The question addressed is which of 9 crystals of four elements has a minimum direct gap of 2.3 eV, within 0.1 eV. The minimum direct gap is calculated one candidate at a time with LDA in VASP. The structures used here had been relaxed beforehand with PBEsol. Each candidate is listed below with its mean atomic mass, which was known beforehand.

```
candidate   structure  mean atomic mass (u)
ZnSi2GeO7          C2                    28
La2ZrZnO6       Fm-3m                    53
Mg2GeSnO6          R3                    34
BaLaBiCl8          C2                    70
YScSi2O7           C2                    27
SrTi2SnO6      P4/mmm                    40
HfTiPb2O6        Pmm2                    74
Mg2ZnCdTe4         Cm                    92
Sr4GeSnO8        C2/m                    48
```

Earlier results for crystals of four elements show that those with a higher mean atomic mass mostly have a smaller minimum direct gap. This trend is used to guide the choice of candidates.

A first calculation was made for Mg2ZnCdTe4, giving 1.3 eV. The value is too low. The search moves to a lower mean atomic mass. For BaLaBiCl8, with 70 u, the result is 3.1 eV. From a straight line through the last two points, the target is expected at a mean atomic mass of about 80 u. The run was made for HfTiPb2O6, whose mean atomic mass of 74 u is closest, giving 2.3 eV. This crystal is therefore taken to be the one sought, and the search is concluded after three runs.